Runs with MACE-MPA-0 in MACE 0.3.16 determine at which biaxial strain in the (001) plane the volume per atom of La2YAl3O9 (Cmmm) comes to 10.84 Å³, within 0.02 Å³. Runs can be made at -1.6, -0.8, 0, +0.8 and +1.6 % and at no other settings.

The run at -1.6 % comes first and gives 10.61 Å³. The current value is too low, and stretching a crystal usually gives it more volume. The search therefore moves to -0.8 %, which yields 10.72 Å³. Fitting a straight line to the last two runs puts the target near +0.07 %. At 0 %, the nearest available setting, the result is 10.83 Å³. The run at 0 % gives 10.83 Å³ and meets the target of 10.84 Å³, after three runs.